TeO2 (P4_32_12): adjusting biaxial strain in the (001) plane to reach a wanted in-plane stress

The aim here is an in-plane stress of 0.47 GPa for TeO2 (P4_32_12), accurate to 0.10 GPa, and the setting to vary is the biaxial strain in the (001) plane. All runs use PBE in VASP 6.6.1. It is worth stating the constraint explicitly: the only settings available for runs are -1.6, -0.8, +0.8 and +1.6 %.

The first calculation is done at −0.8 %. It gives −0.57 GPa.
The value so far is too low. Since more stretching needs more tensile stress, the next setting should lie on the side this indicates, and so we take +0.8 %, which gives 0.50 GPa.
The result is close enough to the target of 0.47 GPa, and no further runs are needed.